Which biaxial strain in the (001) plane gives the wanted mean nearest-neighbour distance for Mg2TiO4 (Imma)

At which biaxial strain in the (001) plane does the mean nearest-neighbour distance of Mg2TiO4 (Imma) equal 1.9662 Å, within 0.0010 Å? Calculations with PBEsol in VASP settle it. The search is limited to -1.5, 0, +1.5 and +3 %. Runs cannot be made at any other setting.

At 0 %, the first calculation gives 1.9683 Å.

So far the result is too high. Since stretching a crystal usually moves its atoms apart, the search moves to −1.5 %. That run gives 1.9626 Å.

Settings −1.5 % and 0 % are adjacent. One result lies above 1.9662 Å and the other below. Neither falls within the tolerance. The search stops here. The nearest result is 1.9683 Å, from 0 %. A straight-line estimate for the target is about −0.6 %.